The question here is at which pressure the lattice parameter b of H7C11N (P2_1/c) comes within 0.01 Å of 5.13 Å. I answered it with HSE06+D3 calculations in VASP. The answer has to come from runs at 0, 1, 2 and 4 GPa, as I cannot run at any other setting.

A first calculation at 2 GPa gives 5.06 Å. The current value is too low. From physics, pressure usually shortens the lattice parameters. The next setting is therefore 1 GPa, and there the value is 5.13 Å. The result meets the target of 5.13 Å within the tolerance, so the search ends after two runs.